The task is to find the strain along [001] under uniaxial stress that brings the volume per atom of KCuO (I4/mmm) to 19.15 Å³, within 0.02 Å³, using PBEsol in Quantum ESPRESSO. Before guessing, remember that the setting can only be -0.8, 0, +0.8 and +1.6 %, because those are the runs we are able to do.

We start at 0 % and get 19.03 Å³.

Here is the reasoning. The value is too low, and stretching a crystal usually gives it more volume. Following that, we pick +0.8 % and get 19.15 Å³. Close enough to 19.15 Å³, and the search ends after two runs.